## Matching a target uniaxial stress of Hf3N2 (R-3m) through adjustment of the strain along [0001] under uniaxial stress

This section seeks the strain along [0001] under uniaxial stress for which Hf3N2 (R-3m) attains a uniaxial stress of 3.183 GPa, allowing a deviation of 0.700 GPa. The uniaxial stress is calculated with RPBE using SIESTA. Runs were possible at -2, -1, +1 and +2 % only, and the discussion below is confined to these settings.

The first calculation, at −2 %, gives −6.476 GPa. At +1 %, the calculation gives 3.351 GPa. This setting was selected because the preceding value was too low and because more stretching needs more tensile stress. As this value is within the tolerance of the target, the search is concluded, having required two runs in total. Between the runs, interpolation gives about +0.95 % as the setting at which the value would be exactly 3.183 GPa.